Finding the biaxial strain in the (001) plane that gives LaFe4P12 (Im-3) a chosen volume per atom

The question is which biaxial strain in the (001) plane gives LaFe4P12 (Im-3) a volume per atom of 14.57 Å³, with a tolerance of 0.02 Å³. Runs with MACE-MPA-0 in MACE settle it. We can run the calculation only at 0, +0.75, +1.5 and +2.25 %.

At +0.75 %, the starting point, the calculation yields 14.25 Å³. The value so far is too low. Since stretching a crystal usually gives it more volume, the next run moves to +1.5 %, which gives 14.42 Å³.

A straight line through the two latest runs meets the target near +2.16 %. The closest setting on offer is +2.25 %. It returns 14.58 Å³. This lies within the tolerance, and the search ends after three runs.